### A search of crystals with the half-Heusler structure for a given phonon-limited hole mobility at 300 K

Given 9 crystals with the half-Heusler structure, we look for one whose phonon-limited hole mobility at 300 K equals 192.30 cm²/(V s) within 20.00 cm²/(V s), calculating candidates one by one with r2SCAN in VASP. Mobilities combine HSE06 bands (VASP) with GGA electron–phonon couplings (Quantum ESPRESSO).

Earlier calculations give the following values of effective hole mass for the candidates.

```
candidate,hole mass (mₑ)
ScPdP,0.22
TiIrAs,0.40
HfRuTe,0.30
HfGaAu,0.68
HfPdGe,0.40
HfIrSb,0.29
ScPdAs,0.19
HfRhAs,0.25
TaRuBi,0.64
```

For crystals with the half-Heusler structure, earlier results indicate that the phonon-limited hole mobility at 300 K is mostly lower where the effective hole mass is larger. The choice of candidates follows this trend.

For HfRhAs, the first candidate, the calculation gives 227.82 cm²/(V s). The value exceeds the target, so the choice moves to a larger effective hole mass. HfIrSb (0.29 mₑ) gives 199.06 cm²/(V s). This is the required crystal. The search took two runs.